Here the task is to find, among 9 films that contain indium, a crystal with a surface energy of 1.384 J/m², within 0.030 J/m². The surface energy is calculated in UPET 0.3.1 with PET-MAD-S 1.6, candidate by candidate.

From earlier calculations, the mean nearest-neighbour distances of the candidates are as follows.

| candidate | crystal structure | film | mean nearest-neighbour distance (Å) |
|---|---|---|---|
| TaInS2(11-20) | P-6m2 | 5.0 Å | 2.51 |
| AlGa2In2Sb5(11-20) | R3m | 4.5 Å | 2.67 |
| InAg(11-20) | WC type | 4.8 Å | 2.79 |
| In2O3(0001) | R-3c | 9.7 Å | 2.08 |
| ScAlIn2As4(11-20) | P3m1 | 6.3 Å | 2.54 |
| AlInP2(110) | I-42d | 6.0 Å | 2.38 |
| GaIn2Sb3(010) | Imm2 | 6.8 Å | 2.74 |
| AgInTe2(11-20) | R3m | 9.3 Å | 2.75 |
| InAs(110) | zinc blende | 12.9 Å | 2.62 |

Since earlier results for films that contain indium mostly pair a larger mean nearest-neighbour distance with a lower surface energy, the candidates are chosen accordingly. The first candidate is AlInP2(110), whose surface energy comes out as 0.911 J/m². The value falls short of the target, so the search moves to a smaller mean nearest-neighbour distance, taking In2O3(0001) (2.08 Å). Its result is 1.393 J/m². With this result the search is complete after two runs, and this crystal is the one sought.